# Finding the biaxial strain in the (100) plane at which Fe2Ni9Pt (P4/mmm) reaches a target volume per atom

To find the biaxial strain in the (100) plane at which the volume per atom of Fe2Ni9Pt (P4/mmm) is 10.95 Å³, within 0.02 Å³, I ran a series of calculations with PBEsol in VASP. The settings open to us are 0, +1.5, +3 and +4.5 %, and no other values can be run.

At +3 %, the first calculation came out at 11.19 Å³. Since the value was too high and stretching a crystal usually gives it more volume, the sensible next step was +1.5 %. It gave 11.08 Å³. The last two runs, joined by a straight line, point to about −0.3 %. I ran the nearest setting available, 0 %, which came out at 10.95 Å³. Since this lies within the tolerance, the search was complete after three runs.